Calculations with r2SCAN in VASP 6.6.1 show at which pressure the density of LaTaSe4 (Cmc2_1) comes to 6.597 g/cm³, within 0.010 g/cm³. The calculations can be done at 0, 0.5, 1 and 1.5 GPa only.

At 1.5 GPa, the first run yields 6.824 g/cm³. The current result is too high. Because pressure raises the density, the search turned to 1 GPa, which gave 6.746 g/cm³.

By a linear estimate from the last two runs, the target lies near 0.04 GPa. The closest setting is 0 GPa. Its result is 6.595 g/cm³. This is within the tolerance, and the search ends.

Each run is listed in the table below, in sequence.

| pressure (GPa) | density (g/cm³) |
|---|---|
| 1.5 | 6.824 |
| 1 | 6.746 |
| 0 | 6.595 |